Tuning the lattice parameter a of CaLi2SiO4 (I-42m) by pressure

We determine the pressure for which the lattice parameter a of CaLi2SiO4 (I-42m) equals 4.9375 Å within 0.0040 Å, and we do so by running PBEsol calculations in the unnamed code. The calculations are possible at 0, 2.5, 5, 7.5 and 10 GPa and at no other setting.

The first run, at 0 GPa, gives 5.0243 Å. So far the result is too high. We know that pressure usually shortens the lattice parameters. This points to 2.5 GPa, which yields 5.0029 Å.

Drawing a straight line through the last two results, we place the target at about 10.1 GPa. At 10 GPa, the nearest setting we can use, the result is 4.9387 Å. This lies within the tolerance of the target, so the search ends after three runs.

The following table summarises each run of this search in the order it takes place.

```json
[
  {"pressure (GPa)": 0, "a (Å)": 5.0243},
  {"pressure (GPa)": 2.5, "a (Å)": 5.0029},
  {"pressure (GPa)": 10, "a (Å)": 4.9387}
]
```